Task: find the pressure at which MgFePbH6 (F-43m) has a minimum direct gap of 0.69 eV ± 0.02 eV, using PBE in CP2K 2026.2. All crystal structures had been relaxed with PBEsol before these calculations. No setting other than 0, 4, 8, 12 and 16 GPa can be run.

A first calculation at 12 GPa yields 0.32 eV.

That is too low, and one run does not show which way to go, so a second run follows at 16 GPa: 0.21 eV.

From a straight line through the last two points, the target lies at about -1.5 GPa. At 0 GPa, the nearest available setting, the run gives 0.68 eV.

That meets the target 0.69 eV within the tolerance. Search complete after three runs.